The question was at which strain along [0001] under uniaxial stress Hg2TeS (P3m1) would have a volume per atom of 28.934 Å³, to within 0.020 Å³. Calculations with Stillinger-Weber in LAMMPS were used to answer it. Runs were possible only at the settings -2, -1, 0, +1 and +2 %, so the calculations were limited to these values.

The first run, at 0 %, gave 29.016 Å³.

At this point the value was too high. From physics, stretching a crystal usually gives it more volume. Following this, -1 % was run next and gave 28.925 Å³. The result was within the tolerance, and the search ended here after two runs.